Among 9 crystals of two elements, one with a Debye temperature of 832.1 K, within 20.0 K, was sought. Candidates were calculated one after another with PBEsol, using VASP.

The following table lists the volume per atom of every candidate, as obtained in earlier calculations.

\begin{tabular}{lrr}
\hline
candidate & structure & volume per atom (Å³) \\
\hline
CrSi2 & P6\_422 & 11.588 \\
AuSb2 & Pa-3 & 24.741 \\
Sc7Ti & P-6m2 & 22.565 \\
LaIr2 & cubic Laves & 18.582 \\
InN & wurtzite & 15.498 \\
CuIr2 & I4/mcm & 13.457 \\
Al3Cu & I4/mmm & 14.795 \\
NbW & Cmmm & 16.424 \\
SiC & I2\_12\_12\_1 & 10.851 \\
\hline
\end{tabular}

The search was guided by a trend seen earlier for crystals of two elements: where the volume per atom was larger, the Debye temperature was mostly lower.

1. AuSb2 was calculated first. Its Debye temperature was 196.1 K.
2. A candidate with a smaller volume per atom was needed because the result was too low. CuIr2, with 13.457 Å³, gave 242.6 K.
3. To raise the value, SiC was calculated next, its volume per atom being 10.851 Å³ and thus smaller. The result was 921.0 K.
4. A straight line through the last two results put the target at a volume per atom of about 11.192 Å³. Of the remaining candidates, CrSi2 came nearest, at 11.588 Å³, and it gave 825.1 K.

The crystal therefore met the requirement, and the search stopped here.